Which of 16 crystals that contain gallium has a bulk modulus within 4.00 GPa of 82.71 GPa? Candidates are calculated one by one with MACE-MPA-0 in MACE 0.3.16.

For each candidate, the mean nearest-neighbour distance from earlier calculations is given below.

| candidate | structure | mean nearest-neighbour distance (Å) |
|---|---|---|
| NbGa2SbO8 | Cm | 1.9223 |
| Ga5Sb2AsN2 | C2 | 2.1870 |
| Ti4GaSn | P-6m2 | 2.7029 |
| ScAl2GaSe6 | R3 | 2.5610 |
| AlGa4In3Sb8 | P3m1 | 2.7118 |
| Sc2Zr2GaIn | P-6m2 | 2.9139 |
| NbGaGeC | P3m1 | 2.2143 |
| TaNbGa2O8 | I-4m2 | 1.8625 |
| Al2Ga3Bi2As3 | R3m | 2.5511 |
| GaIn2Sb3 | Imm2 | 2.7463 |
| Ga4Te2SeS | Pm | 2.4863 |
| Zn2GaAgTe4 | I-42m | 2.6959 |
| Ca3GaO | Pm-3m | 2.6034 |
| AlGa3P2N2 | Pm | 2.0835 |
| ScGa11Ge6O30 | P1 | 1.8416 |
| Ga4As3P | P-43m | 2.4301 |

The candidates are crystals that contain gallium. For such crystals that contain gallium, earlier results link a larger mean nearest-neighbour distance with a lower bulk modulus in most cases. The choice relies on this link.

For the first candidate, NbGa2SbO8, the bulk modulus comes out as 153.08 GPa.

Since the value is above the target, a crystal with a larger mean nearest-neighbour distance is chosen next. This is Ga4As3P (2.4301 Å), which gives 71.11 GPa.

Since the value is below the target, a crystal with a smaller mean nearest-neighbour distance is chosen next. This is Ga5Sb2AsN2 (2.1870 Å), which gives 58.17 GPa.

Against the trend, Ga5Sb2AsN2 moves the result away from the target. The search continues, with mean nearest-neighbour distance treated as a guide rather than a rule. Since the value is below the target, a crystal with a smaller mean nearest-neighbour distance is chosen next. This is AlGa3P2N2 (2.0835 Å), which gives 85.49 GPa.

This crystal is the one that was looked for, and the search ends here.